Using UPET and PET-MAD-S 1.6, we search for the biaxial strain in the (001) plane at which ZrHfNb2O8 (Amm2) reaches a strain normal to the plane of -0.9 % within 0.1 %. Calculations are available only at the following settings: -2, -1, +1 and +2 %.

A first calculation at -2 % returns 1.1 %. Physics tells us that a crystal that is stretched in a plane usually gets thinner across it. With the current value too high, the search moves to -1 %, which gives 0.5 %. Fitting a straight line to the last two results puts the target at roughly +1.3 %. Running at +1 %, the nearest setting, gives -0.5 %. The linear estimate from the last two runs is about +1.8 %. Taking the nearest setting, +2 %, we find -0.9 %. Here the result meets the target within the tolerance, and the search is complete after four runs.

Below, the runs just described are set out in the order they were performed.

<table>
<tr><th>strain (%)</th><th>normal strain (%)</th></tr>
<tr><td>-2</td><td>1.1</td></tr>
<tr><td>-1</td><td>0.5</td></tr>
<tr><td>1</td><td>-0.5</td></tr>
<tr><td>2</td><td>-0.9</td></tr>
</table>